Suppose we want the volume per atom of SiO2 (P6_222) to be 14.129 Å³, give or take 0.020 Å³. What biaxial strain in the (10-10) plane is needed? Calculations with MACE-MPA-0, using MACE, will tell us. We are limited to a fixed set of settings here, namely -1, 0, +1 and +2 %, so no other values can be chosen.

At 0 %, the first run comes out at 13.984 Å³. At the moment the value is too low. It helps to recall that stretching a crystal usually gives it more volume. Following this, we choose +2 %, and the result is 14.254 Å³.

If we draw a straight line through the last two results, it meets the target at roughly +1.1 %. We therefore run at +1 %, the closest available setting, and get 14.120 Å³. The result is close enough to the target value of 14.129 Å³, so no further runs are needed.